# Finding the biaxial strain in the (11-20) plane at which MgZn2CdO4 (R3m) reaches a given volume per atom

The target is a volume per atom of 13.193 Å³ for MgZn2CdO4 (R3m), within 0.020 Å³, and the setting to find is the biaxial strain in the (11-20) plane. The runs used MACE-MPA-0+D3(BJ) in MACE. Runs are possible only at 0, +0.75, +1.5 and +2.25 %.

The first run, at +1.5 %, gives 13.305 Å³. The value so far is too high. Since stretching a crystal usually gives it more volume, the next run was +0.75 %, which gave 13.199 Å³. The result is within the tolerance. The search is finished after two runs.